For Mo4TeSeS6 (Pm), the density is to be brought to 6.320 g/cm³, within 0.050 g/cm³, by varying the pressure. Calculations with SevenNet-l3i5+D3(BJ) in SevenNet supply the values. Runs can be performed at 0, 2, 4 and 8 GPa and at no other settings.

The first run, at 0 GPa, gives 5.862 g/cm³.

The current result is too low, and pressure raises the density. This points to 2 GPa as the next setting. The run there gives 6.065 g/cm³.

By a linear estimate from the two most recent runs, the target lies at about 4.5 GPa. At 4 GPa, the nearest available setting, the result is 6.224 g/cm³.

Since the last change fell short of the target, the search goes further, to 8 GPa. It yields 6.488 g/cm³.

The results for 4 GPa and 8 GPa, two neighbouring settings, enclose the target of 6.320 g/cm³, yet neither is within the tolerance. No setting is found. The best available is 4 GPa, with 6.224 g/cm³. Linear interpolation between the two suggests about 5.5 GPa.